At which biaxial strain in the (0001) plane does the density of KLiNb2O6 (R3) reach 3.59 g/cm³, within 0.01 g/cm³? PBE calculations in VASP answer this. Calculations are available only at the following settings: -3, -2, -1 and 0 %.

Starting at 0 %, the value comes out as 3.50 g/cm³.

The value so far is too low. Since stretching a crystal usually lowers its density, the next run uses -2 %, which gives 3.59 g/cm³. The result meets the target of 3.59 g/cm³ within the tolerance, so no further run is needed. The search took two runs.